Calculations with LDA in SIESTA 5.4.2 serve to find the biaxial strain in the (0001) plane that brings the density of CuSn (P6/mmm) to 8.202 g/cm³, to within 0.010 g/cm³. Calculations are available only at -1.2, 0, +1.2 and +2.4 %, so the answer must be chosen from these settings.

At 0 %, the starting point, the result is 8.323 g/cm³. Because stretching a crystal usually lowers its density, a value that is too high calls for a move to +2.4 %. That setting gives 8.199 g/cm³. This agrees with the target of 8.202 g/cm³ within the tolerance, so the search ends after two runs. By interpolation, a value of precisely 8.202 g/cm³ is expected near +2.34 %.